Target effective electron mass within crystals of two elements

Which of 11 crystals of two elements has an effective electron mass of 0.298 mₑ within 0.030 mₑ? Effective electron mass is calculated one candidate at a time with GLLB-SC in GPAW. Geometries come from a relaxation with r2SCAN.

Each candidate's band gap is already known from earlier calculations:

\begin{tabular}{lrr}
\hline
candidate & structure & band gap (eV) \\
\hline
CdTe & wurtzite & 1.38 \\
CdP2 & I4\_122 & 1.11 \\
In2O3 & Fdd2 & 2.20 \\
AuBr & I4\_1/amd & 3.44 \\
PbS & rock salt & 1.15 \\
SiO2 & Fd-3m & 10.15 \\
TiO2 & P4\_2/nmc & 4.58 \\
SnC & zinc blende & 1.12 \\
Al2Se3 & R3 & 2.73 \\
CsF & rock salt & 10.49 \\
NaI & rock salt & 6.71 \\
\hline
\end{tabular}

Previous results for crystals of two elements mostly pair a larger band gap with a larger effective electron mass, and candidates are chosen accordingly. Candidate 1 is SiO2, with an effective electron mass of 0.627 mₑ. Above the target, so a smaller band gap is tried next. NaI, at 6.71 eV, gives 0.307 mₑ. Close enough to 0.298 mₑ, so this is the crystal sought.